The task is to find the biaxial strain in the (11-20) plane at which Zn3SeS2 (P3m1) has a mean nearest-neighbour distance of 2.390 Å, to within 0.003 Å. The answer is sought through PBE calculations in VASP. Results can be obtained at -2.4, -1.2, 0, +1.2 and +2.4 % and at no other setting.

The first calculation, at 0 %, yields 2.375 Å. Given that stretching a crystal usually moves its atoms apart, a value that is too low points towards +2.4 %. The run at that setting gives 2.404 Å. From the last two runs, a linear estimate puts the target at about +1.2 %. At +1.2 %, the nearest setting to this, the result is 2.390 Å. This falls within the tolerance of the target, so the search ends.